The task is to find, among 12 crystals that contain copper, a crystal with an elastic constant C44 of 122.43 GPa give or take 4.00 GPa. We work through the candidates one by one, using SevenNet-l3i5 in SevenNet.

From earlier calculations, we already know the volume per atom of each candidate. The table below lists these values.

| candidate | structure | volume per atom (Å³) |
|---|---|---|
| Cu7Au | P-6m2 | 12.7 |
| ScAlCu2O4 | P-3m1 | 11.6 |
| LiCuI2 | P4/mmm | 25.1 |
| Co3Ni3Cu2 | P4mm | 11.1 |
| CuI | wurtzite | 27.9 |
| Ba2CuSe3 | P-6 | 39.8 |
| CdCuO2 | R3m | 14.3 |
| LiCuCl2 | P4/mmm | 16.8 |
| Al4NiCu | P4/mmm | 15.9 |
| AlCuIrRu | P4mm | 13.5 |
| Cu3Rh3Sn2 | R-3m | 15.2 |
| CoCuSi2As2 | R3m | 15.2 |

Earlier results for crystals that contain copper show that those with a larger volume per atom mostly have a lower elastic constant C44. We use this to guide the choice among the candidates.

The first candidate is LiCuCl2, and its elastic constant C44 comes out at 21.51 GPa.

The result is below the target. We therefore move to a smaller volume per atom and try Co3Ni3Cu2 (11.1 Å³), which gives 123.25 GPa.

With that, this crystal meets the target of 122.43 GPa, and no further candidates need checking.